Using the share of In replaced by Sc to bring the formation energy of LaInO3 (Pnma) to a chosen value

The question was at which share of In replaced by Sc the formation energy of LaInO3 (Pnma) would reach -3.3062 eV/atom, within 0.0500 eV/atom, and we answered it with MACE-MPA-0+D3(BJ) calculations in MACE. Only the settings 0, 25, 50, 75 and 100 % are admissible for the calculations.

To begin with we ran at 25 %, and the result was -3.0246 eV/atom. That was too high, and from one run we could not tell which way to move, so we ran a second one at 75 %. It gave -3.5352 eV/atom.

A straight line through the last two runs reached the target at about 53 %. The nearest setting available was 50 %, and it gave -3.2826 eV/atom. So we had hit the target within the tolerance and stopped.